For Ag3Au3Sb2 (R3m), we search for the pressure that gives a lattice parameter a of 4.675 Å within 0.008 Å, calculating each setting with PBEsol in SIESTA 5.4.2. Keep in mind that calculations are available only at 0, 4, 8 and 16 GPa, so the answer has to be one of these settings.

At 4 GPa, the first calculation yields 4.700 Å. So far the result is too high. Recall that pressure usually shortens the lattice parameters. Following that, we try 8 GPa next and obtain 4.660 Å. Neither 4 GPa nor 8 GPa gives a result within the tolerance, although the target of 4.675 Å lies between them and they are adjacent settings. The closest result is the one for 8 GPa, namely 4.660 Å. A straight-line estimate between the two places the target at about 6.5 GPa.